**On the dependence of the lattice parameter a of PbTe (rock salt) on share of Te replaced by S**

At which share of Te replaced by S does the lattice parameter a of PbTe (rock salt) reach 6.08 Å, within 0.03 Å? Calculations with PET-OMAD-S in UPET are used to answer this. Calculations are available at 0, 25, 50, 75 and 100 % and at no other settings.

We begin at 0 %, where the calculation yields 6.44 Å. The first run was placed at one end of the range of settings, and its result came out too high. Only settings on one side are left to try, so the search moves to 25 %, which gives 6.33 Å.

According to a straight line through the two most recent results, the target lies at about 82 %. Since the nearest setting available is 75 %, the next run is made there and gives 6.08 Å. The target of 6.08 Å is thereby met within the tolerance, after three runs in all.